Calculations with PBEsol in VASP are used to establish the strain along [001] under uniaxial stress that gives MgF2 (rutile) a lattice thermal conductivity at 300 K of 20.7 W/(m K), to within 0.2 W/(m K). Runs are limited to the following settings: -2, -1, 0, +1 and +2 %.

The first run, at 0 %, gives 20.3 W/(m K). This is too low. Since one run does not show which direction to take, a second run is made at -1 %, giving 21.2 W/(m K). The search ends without a suitable setting. The neighbouring settings -1 % and 0 % give results on either side of the target, 20.7 W/(m K), and both lie outside the tolerance. The nearest result, 20.3 W/(m K), belongs to 0 %. Linear interpolation places the target at about -0.4 %.